Using PBEsol as run in Quantum ESPRESSO, calculations are performed for SiC (P6_3mc) at several values of the pressure until its volume per atom lies within 0.020 Å³ of 10.065 Å³. For this question, the available settings are 0, 3, 6 and 9 GPa. Runs at any setting in between cannot be made.

Starting at 0 GPa, the calculation returns 10.334 Å³. So far the value is too high. Since pressure lowers the volume per atom, the next setting should lie on the side that corrects this, and 3 GPa was chosen. It gave 10.198 Å³.

The last two runs define a straight line that crosses the target at about 5.9 GPa. Of the available settings, 6 GPa is closest, and it yields 10.071 Å³. With this result the target of 10.065 Å³ is met within the tolerance, and the search ends.